Matching a desired shear modulus across crystals that contain indium

To find a crystal among 11 crystals that contain indium with a shear modulus of 31.66 GPa (within 2.00 GPa), candidates were calculated one after another at the PBEsol level using the unnamed plane-wave code.

Table entries below give the formation energy of each candidate as known from earlier calculations.

| candidate | structure | formation energy (eV/atom) |
|---|---|---|
| Al2Ga3InAs4N2 | Cm | −0.36 |
| AlGaInP3 | P6_3mc | −0.36 |
| AlGaIn2Sb4 | P-4m2 | −0.08 |
| Al3InSb2AsP | Cm | −0.22 |
| Sc3Al3Ga3In2BN12 | P3 | −0.93 |
| Sc2InN3 | P4/mmm | −1.28 |
| ScInO3 | R-3c | −2.49 |
| Ga3In2Sb5 | R3m | −0.08 |
| AlGaIn4P6 | P3m1 | −0.27 |
| Al2In2SbAsP2 | Pmm2 | −0.25 |
| In2TeS2 | Cc | −0.43 |

Earlier results for crystals that contain indium show that those with a higher formation energy mostly have a lower shear modulus. This guides the choice among the candidates.

The search starts with AlGaInP3, which yields a shear modulus of 40.87 GPa.

With the result above the target, we turned to Al3InSb2AsP, whose formation energy of −0.22 eV/atom is higher, and found 31.65 GPa.

With this result, the search has found the crystal it was looking for, after two runs.